In this exercise, the maximum zone-centre phonon frequency without LO shift of 15 crystals of four elements is calculated one candidate at a time, using PET-MAD-S 1.6 in UPET 0.3.1, until one comes within 30 cm⁻¹ of 160 cm⁻¹.

Each candidate is listed below together with its mean atomic mass, which is known in advance.

| candidate | mean atomic mass (u) |
|---|---|
| Li3AgB4C4 (P2/m) | 18 |
| HfTiSi2Ge2 (C2) | 71 |
| InBAsN (R3m) | 54 |
| Zr2TiNbN4 (Cmmm) | 47 |
| Rb2CdPbBr6 (P4/mmm) | 97 |
| ZrTi2Cd2Sn2 (Fmmm) | 93 |
| Zr2HfCN2 (I4/mmm) | 67 |
| YVCu2Si4 (P4mm) | 47 |
| Cd2SnPb2Se5 (R3m) | 115 |
| SrCaPCl (P4/mmm) | 49 |
| LaSc2S4Cl (P4/mmm) | 49 |
| Hf2Nb2VC5 (R3m) | 65 |
| ReWMoS9 (P3m1) | 63 |
| Li2WPbO6 (P4/m) | 50 |
| LiIn2BiSe2 (I-4m2) | 101 |

For crystals of four elements, previous calculations suggest that as the mean atomic mass rises, the maximum zone-centre phonon frequency without LO shift tends to fall. We choose the next candidate on that basis. The first candidate is SrCaPCl, whose maximum zone-centre phonon frequency without LO shift comes out at 257 cm⁻¹. To bring the value down, we pick a crystal with a higher mean atomic mass: InBAsN, at 54 u. This gives 925 cm⁻¹. Against expectation, the result for InBAsN is further from the target. This shows that the mean atomic mass alone does not determine the outcome. We continue the search. To bring the value down, we pick a crystal with a higher mean atomic mass: LiIn2BiSe2, at 101 u. This gives 329 cm⁻¹. A straight line through the last two results puts the target at a mean atomic mass of about 114 u. Of the remaining candidates, Cd2SnPb2Se5 comes nearest (115 u), and it gives 171 cm⁻¹. That is within the tolerance, so the search ends here after four runs.